Which of 12 crystals that contain carbon has a minimum direct gap of 2.27 eV, within 0.10 eV? Each candidate is calculated in turn. The calculations use HSE06 in the unnamed plane-wave code. For each candidate, the mean nearest-neighbour distance is known from previous calculations. The table collects these values.

| candidate | mean nearest-neighbour distance (Å) |
|---|---|
| Y2C3N6 (C2/m) | 1.4197 |
| Be2C (antifluorite) | 1.8646 |
| MgC2 (C2/m) | 1.5656 |
| HC2N3 (Cmc2_1) | 1.3040 |
| Ca2C (antifluorite) | 2.7153 |
| BeCN2 (I-42d) | 1.5321 |
| Ca3MgC4N8 (R-3m) | 1.5099 |
| Si6GeC5 (P31m) | 1.9340 |
| ZnCN2 (I-42d) | 1.4134 |
| Al4CN2O (I-42m) | 1.9055 |
| MgCN2 (P6_3/mmc) | 1.4650 |
| BaC2 (C2/m) | 1.8180 |

Earlier results cover crystals that contain carbon. In them, a smaller minimum direct gap usually accompanies a larger mean nearest-neighbour distance. That trend guides which candidate comes next. First candidate: HC2N3. The calculation gives 6.48 eV. The result is too high. Next comes Ca2C, with a larger mean nearest-neighbour distance of 2.7153 Å. Its value is 0.83 eV. That is too low. The next candidate has a smaller mean nearest-neighbour distance. It is Si6GeC5, with a mean nearest-neighbour distance of 1.9340 Å. It gives 2.27 eV. The match is found. The search ends here, after three runs.